Searching crystals that contain aluminium for one with a wanted net spin moment per atom

I looked for a crystal with a net spin moment per atom of 0.182 μB, within 0.040 μB, among 10 crystals that contain aluminium, working through them one at a time with r2SCAN in VASP 6.6.1. Before these calculations, the structures were relaxed with PBEsol. From earlier calculations, the density of states near the Fermi level of each candidate is already known, as the table below shows.

```
candidate,DOS within 0.2 eV of the Fermi level (states/eV per atom)
MnAl2Pt4Ir (R-3m),0.53
Al5Cu2IrRu (Pmm2),0.48
La2AlRuO6 (R-3),0.42
NbCr2AlSe6 (R3),0.25
YMnAl (P4/nmm),0.53
Al5CoW2 (P4/mmm),0.30
ScMn2AlAs (I4mm),0.54
EuAl2Si2 (P-3m1),0.86
AlFeBi2O6 (C2/m),0.25
AlRuSb2O6 (C2/m),0.19
```

For crystals that contain aluminium, earlier results show the density of states near the Fermi level and net spin moment per atom mostly rise together: where the density of states near the Fermi level is higher, the net spin moment per atom is mostly larger as well. That guided the choice.

1. To begin with I took La2AlRuO6, which gave 0.100 μB.
2. This was too low, which called for a higher density of states near the Fermi level. I chose Al5Cu2IrRu at 0.48 states/eV per atom, and the result was 0.163 μB.

That makes this crystal the one being looked for, and the search stops here.